We search for the strain along [001] under uniaxial stress that brings the volume per atom of Al3In2As3P2 (Cm) to 23.963 Å³, allowing 0.020 Å³, using PET-OMAD-S in UPET 0.3.1. The setting can take the values 0, +0.8, +1.6 and +2.4 %, and runs at intermediate settings are not possible.

Starting from 0 %, the calculation returns 23.772 Å³. The current result is too low, and stretching a crystal usually gives it more volume. The search accordingly continues with +1.6 % and obtains 23.974 Å³.

This is within the tolerance, so the search stops here. Exactly 23.963 Å³ would occur at about +1.513 %, interpolated between the runs.